In this example, the question is which of 10 crystals of four elements has a bulk modulus of 156.5 GPa, within 5.0 GPa. We calculate the bulk modulus for one candidate at a time, using MACE-MPA-0 in MACE 0.3.16.

Before we start, let's look at the mean nearest-neighbour distance of each candidate, as found in earlier calculations.

```
candidate   structure  mean nearest-neighbour distance (Å)
ZrHf2NbO8          P2                                2.070
Ca2CdHgS4        P3m1                                2.637
Ni2Pd2SiGe      P-6m2                                2.463
HfSi3Ge2N8         Pm                                1.785
Al4As2PN           Cm                                2.175
BaSrBiSb5      P4/mmm                                3.494
ZrAl2PbO6      P4/mmm                                2.006
Sr3Ru2SnO9     P4/mmm                                2.167
Al3B2As3P2        R3m                                2.206
GaIn3As3N        Pmm2                                2.454
```

Earlier results for crystals of four elements show that those with a larger mean nearest-neighbour distance mostly have a lower bulk modulus. We can use this to guide the choice.

The first candidate is Al4As2PN, and its bulk modulus comes out as 89.2 GPa.

This is too low, so a crystal with a smaller mean nearest-neighbour distance is taken next: HfSi3Ge2N8, with 1.785 Å. It gives 172.0 GPa.

Next, we draw a straight line through the last two results. It meets the target near a mean nearest-neighbour distance of 1.858 Å, so we take ZrAl2PbO6, the closest remaining candidate at 2.006 Å, and get 170.9 GPa.

That is too high, so next is a crystal with a larger mean nearest-neighbour distance: Sr3Ru2SnO9, at 2.167 Å. It gives 157.8 GPa.

This is the crystal we were looking for, so the search is finished.